At which biaxial strain in the (0001) plane does the lattice thermal conductivity at 300 K of ZnBeTeSe (P3m1) reach 22.7 W/(m K), within 0.2 W/(m K)? To answer this I ran calculations with PBEsol in VASP 6.6.1. Only the settings -1.5, -0.75, 0, +0.75 and +1.5 % can be run, and no values in between.

A first run at -0.75 % gave a value of 22.1 W/(m K). This value is too low. As one run does not show which way to go, I tried +0.75 % next, which gave 19.9 W/(m K). A linear estimate based on the last two runs gives about -1.16 %, so I took the nearest available setting, -1.5 %. It gave 22.8 W/(m K). With this result the target is met within the tolerance, after three runs.